**TiNiO3 (R-3): strain along [1-100] under uniaxial stress required for a target mean nearest-neighbour distance**

Question: at which strain along [1-100] under uniaxial stress does the mean nearest-neighbour distance of TiNiO3 (R-3) reach 1.9091 Å, within 0.0005 Å? Answered by calculations with PBE in VASP 6.6.1. Available settings for the runs: -2.4, -1.2, 0, +1.2 and +2.4 %. No other values can be run.

At 0 % the first run gives 1.9179 Å. Current value: too high. Since stretching a crystal usually moves its atoms apart, the next setting is -2.4 %. Result: 1.9088 Å. The target was 1.9091 Å, and this result is within tolerance. Done. The interpolated setting for exactly 1.9091 Å is about -2.32 %.